The Fermi velocity across crystals that contain tantalum and the search for a target value

Among 15 crystals that contain tantalum, we look for a Fermi velocity of 4.354 ×10⁵ m/s, allowing a tolerance of 0.200 ×10⁵ m/s. The Fermi velocity is computed with r2SCAN in Quantum ESPRESSO 7.5, one candidate at a time. The calculations start from structures that had been relaxed with PBEsol.

For all candidates, the mean atomic mass is known in advance, as given in the following table.

| candidate | structure | mean atomic mass (u) |
|---|---|---|
| TaSiC2 | Pmm2 | 58.3 |
| Ta2W | I4/mmm | 181.9 |
| TaW2 | I4/mmm | 182.9 |
| TaC | P6_3/mmc | 96.5 |
| TaNbC | P3m1 | 95.3 |
| TaB2 | P6/mmm | 67.5 |
| TaC | rock salt | 96.5 |
| TaNbRu2 | P4/mmm | 119.0 |
| TaMo3 | P4/mmm | 117.2 |
| TaVCN | P3m1 | 64.5 |
| TaVN2 | P-3m1 | 65.0 |
| TaCrN2 | P4/mmm | 65.2 |
| TaC | zinc blende | 96.5 |
| Li2TiTa | Pmm2 | 60.7 |
| Li2HfTa | Pmm2 | 93.3 |

Earlier results for crystals that contain tantalum show a tendency for the Fermi velocity to be higher when the mean atomic mass is higher. This is used to guide the selection. We start with TaW2, which gives 8.102 ×10⁵ m/s. With the result above the target, we continue with TaMo3, whose mean atomic mass is lower at 117.2 u. It gives 7.347 ×10⁵ m/s. The value exceeds the target, so we turn to a lower mean atomic mass and calculate Li2TiTa (60.7 u), which yields 4.292 ×10⁵ m/s. This crystal is therefore the one that was sought, and the search ends after three runs.